Solution: a crystal among crystals that contain molybdenum with a set volume per atom

We search 14 crystals that contain molybdenum for a volume per atom of 15.00 Å³, allowing 0.20 Å³. The candidates are calculated one after another with MS-PBEl, using VASP.

For all candidates, the mean atomic mass is known in advance:

| candidate | mean atomic mass (u) |
|---|---|
| SrMoTeO6 (P312) | 45 |
| HfNb2MoC4 (C2/m) | 64 |
| TiMoSiC3 (P3m1) | 35 |
| ZrMoN2 (P-6m2) | 54 |
| WMoN2 (P3m1) | 77 |
| V3Mo (Fm-3m) | 62 |
| WMoSi2Ge2 (Cmmm) | 80 |
| RuMo (P-3m1) | 99 |
| TiMoCN (R3m) | 42 |
| VMo2N3 (R32) | 47 |
| HfTiMo2N2 (Pm) | 74 |
| VMo (CsCl type) | 73 |
| MoO2 (P4_2/mnm) | 43 |
| NbMo5 (P4/mmm) | 95 |

In crystals that contain molybdenum, as earlier results show, the volume per atom is mostly larger where the mean atomic mass is higher. This points to which candidate to take. Our first choice is SrMoTeO6, and its volume per atom is 15.35 Å³. To bring the value down, we pick a crystal whose mean atomic mass is lower: TiMoCN, at 42 u. The result is 10.05 Å³. Since the value is too low, we choose MoO2, whose mean atomic mass is higher, at 43 u. Its result is 11.61 Å³. To summarize the outcome: the wanted crystal should have a mean atomic mass between 43 u and 45 u, judging by the results and by the rule used throughout. None of the untried candidates lies there, so the search stops without a match. For reference, the closest value is 15.35 Å³, found for SrMoTeO6.